Calculations with PBEsol in Quantum ESPRESSO 7.5 determine which biaxial strain in the (010) plane brings the in-plane stress of Ti4V3MoN4 (Pmm2) to 11.07 GPa, within 2.00 GPa. Runs are possible only at the following settings: -3, -1.5, +1.5 and +3 %.

Starting point: +1.5 %, with a result of 6.78 GPa. With the result too low, the search turns to the side indicated by physics: more stretching needs more tensile stress. Accordingly, +3 % is run next and returns 12.46 GPa. This is within the tolerance of the target, and the search stops after two runs.